# Ga5Bi3P2 (Imm2): adjusting biaxial strain in the (100) plane to reach a wanted mean nearest-neighbour distance

We want to find the biaxial strain in the (100) plane at which Ga5Bi3P2 (Imm2) has a mean nearest-neighbour distance of 2.4646 Å, within 0.0020 Å. The runs are done with PET-OMAD-S, using UPET 0.3.1. The calculations are limited to a fixed set of settings, namely -4.5, -3, -1.5 and 0 %, and no values in between are available.

The first calculation is done at -1.5 %. It gives 2.4829 Å. The value so far is too high. Since stretching a crystal usually moves its atoms apart, the next setting should lie on the side this indicates, and so we take -4.5 %, which gives 2.4510 Å. A straight line through the last two runs reaches the target at about -3.2 %. The nearest available setting is -3 %, and it gives 2.4656 Å. This result is within the tolerance, so the search is finished.